Tuning the volume per atom of NaTi2O3 (P-3m1) by strain along [11-20] under uniaxial stress

For NaTi2O3 (P-3m1), the strain along [11-20] under uniaxial stress is varied until the volume per atom is 10.456 Å³ within 0.007 Å³. All runs use MACE-MPA-0 in MACE 0.3.16. Runs are possible only at the following settings: -3.6, -2.4, -1.2 and 0 %.

The first run, at 0 %, gives 10.501 Å³. The current value is too high. It is known that stretching a crystal usually gives it more volume. The next setting is therefore -2.4 %, giving 10.407 Å³. Taking the last two runs as a straight line, the target falls at about -1.1 %. The closest setting available, -1.2 %, yields 10.457 Å³. This meets the target within the tolerance. The search ends after three runs.